# Tuning SiSn3O8 (C2/m) to a target in-plane stress by way of the biaxial strain in the (001) plane

Goal: find the biaxial strain in the (001) plane at which the in-plane stress of SiSn3O8 (C2/m) reaches 1.403 GPa, within 0.300 GPa. Calculations with PBEsol in VASP 6.6.1 answer this. The settings open to us are limited to -1, -0.5, +0.5 and +1 %.

A first calculation at -1 % yields -3.064 GPa. Next run: -0.5 %, chosen because the value is too low and more stretching needs more tensile stress. It gives -1.534 GPa.

By a straight line through the last two points, the target lies at about +0.46 %. The run at +0.5 %, the closest setting available, gives 1.512 GPa. This is within the tolerance, so the search ends.

Full run list, in order:

```
strain (%)	in-plane stress (GPa)
-1	-3.064
-0.5	-1.534
0.5	1.512
```